Which of 15 crystals that contain magnesium has a mean nearest-neighbour distance of 2.14 Å, within 0.03 Å? The search answers this by calculating one candidate at a time with LDA in GPAW 26.7.0. The mean atomic mass is known for all candidates. The table lists it.

| candidate | structure | mean atomic mass (u) |
|---|---|---|
| Mg2TiO4 | spinel | 22.92 |
| MgScNO | P4/mmm | 24.82 |
| CsKMgSe2 | P-4m2 | 70.85 |
| Mg2Zn2TeS3 | P3m1 | 50.39 |
| Mg2SnPF3 | P4/mmm | 36.47 |
| Mg8SeS7 | P3m1 | 31.11 |
| Mg2ZnO3 | P-3m1 | 27.00 |
| Mg3ICl5 | P31m | 41.90 |
| MgBeHgS3 | P3m1 | 55.01 |
| Mg3ZnSe4 | P4/mmm | 56.77 |
| MgGeP2 | I-42d | 39.72 |
| Mg4ZnHgO6 | P-3m1 | 38.27 |
| Mg2TeSe | P-4m2 | 63.80 |
| MgBeSi2As4 | I-4 | 48.65 |
| MgPbTeSe | P3m1 | 109.52 |

The choice of candidates is guided by earlier results. For crystals that contain magnesium, those with a higher mean atomic mass mostly have a larger mean nearest-neighbour distance. Candidate 1 is Mg3ZnSe4, with a mean nearest-neighbour distance of 2.64 Å. This result is too high. A crystal with a lower mean atomic mass is therefore next. This is Mg2TiO4, with a mean atomic mass of 22.92 u. It gives 1.89 Å. A linear estimate from the last two results gives a mean atomic mass of about 34.20 u. The closest remaining candidate is Mg2SnPF3, with 36.47 u. Its result is 2.38 Å. The straight line through the last two results points to a mean atomic mass of about 29.83 u. The next candidate is Mg8SeS7, at 31.11 u. Its value is 2.43 Å. The result for Mg8SeS7 departs from the expected trend. The mean atomic mass does not account for everything. Further candidates follow. We are too high, which points to a crystal with a lower mean atomic mass. With 24.82 u, MgScNO fits, and it gives 2.15 Å. This is within the tolerance. This crystal is the one sought.